**Tuning the mean nearest-neighbour distance of Mn6GaBi (P-6m2) by strain along [0001] under uniaxial stress**

For Mn6GaBi (P-6m2) we search for the strain along [0001] under uniaxial stress that gives a mean nearest-neighbour distance of 2.5415 Å within 0.0007 Å. Each run is a PBE calculation in VASP 6.6.1. The setup allows runs at -0.8, 0, +0.8 and +1.6 % and at nothing in between.

The first run, at 0 %, gives 2.5341 Å. Our last value was too low, and since stretching a crystal usually moves its atoms apart, we know where to look next. The run at +0.8 % gives 2.5394 Å. Since the last step fell short, the next setting is +1.6 %, beyond it. It yields 2.5417 Å. The result lies within the tolerance, and we stop the search at this point.